The task is to find the biaxial strain in the (001) plane at which the mean nearest-neighbour distance of CrW2MoC4 (Pmm2) reaches 2.119 Å, within 0.001 Å. Each run is a PBEsol calculation in VASP. The set of permitted settings is limited to -1.5, -1, -0.5 and 0 %.

The initial run is made at 0 % and gives 2.129 Å. The current value is too high. Since stretching a crystal usually moves its atoms apart, the next run uses −0.5 %, which gives 2.124 Å. A straight line through the last two runs reaches the target at about −1.00 %. The nearest available setting is −1 %, which gives 2.119 Å. This is within the tolerance of the target, and the search ends after three runs.